The aim is to find, among 9 crystals that contain zinc, one with a band gap of 1.401 eV, give or take 0.100 eV. Candidates are calculated one by one with HSE03 in the unnamed code. The structures used here had been relaxed beforehand with a different method, PBEsol.

Each candidate's mean atomic mass is already available. Here they are.

\begin{tabular}{lrr}
\hline
candidate & structure & mean atomic mass (u) \\
\hline
ZnSnTe2 & Cm & 109.82 \\
Sc2ZnO4 & spinel & 31.33 \\
MgZnGeO3 & P3m1 & 35.05 \\
ZnO & wurtzite & 40.69 \\
ZnCdO2 & Pmn2\_1 & 52.45 \\
Mg2Zn3CdO6 & R3 & 37.76 \\
ZnCdHg4Te6 & Cm & 145.48 \\
Mg3Zn2GeO6 & P3m1 & 31.02 \\
Mg3ZnO4 & Pm-3m & 25.29 \\
\hline
\end{tabular}

For crystals that contain zinc, earlier data suggest the mean atomic mass and the band gap mostly move in opposite directions: a higher mean atomic mass usually means a smaller band gap. This steers the search.

The first candidate is MgZnGeO3, with a band gap of 1.148 eV. Since the value falls short, we turn to Mg3Zn2GeO6, with a lower mean atomic mass of 31.02 u. The result is 1.433 eV. That matches 1.401 eV closely enough, so this crystal is the one.